The question considered here is at which strain along [100] under uniaxial stress the volume per atom of Na2O (Pnma) reaches 13.919 Å³, to within 0.010 Å³. It is answered by calculations with PBE in VASP. Only the settings 0, +1, +2 and +3 % are accessible to calculation.

The search begins at +1 %, where the value obtained is 13.784 Å³. The value obtained so far is too low. Since stretching a crystal usually gives it more volume, the next run is made at +3 %, which gives 13.924 Å³.

This value lies within the tolerance, so no further runs are needed. Exactly 13.919 Å³ would, on interpolation between the runs, correspond to a setting of about +2.93 %.